Using PET-OMat-S+D3(BJ) in UPET, I vary the biaxial strain in the (001) plane until the density of ZnHgI4 (P-4m2) is 5.740 g/cm³ to within 0.010 g/cm³. The settings open to me are -2.4, -1.2, 0, +1.2 and +2.4 %, and nothing else.

At 0 % the result is 5.664 g/cm³. The current value is too low, and stretching a crystal usually lowers its density. That points me to -1.2 %, which came out at 5.714 g/cm³. Closer, but not there yet. Going further in the same direction, -2.4 % gives 5.774 g/cm³. End of search, no setting found. The results for the neighbouring settings -2.4 % and -1.2 % bracket 5.740 g/cm³, yet both miss the tolerance. Best is -1.2 %, giving 5.714 g/cm³. By linear interpolation the target would sit near -1.7 %.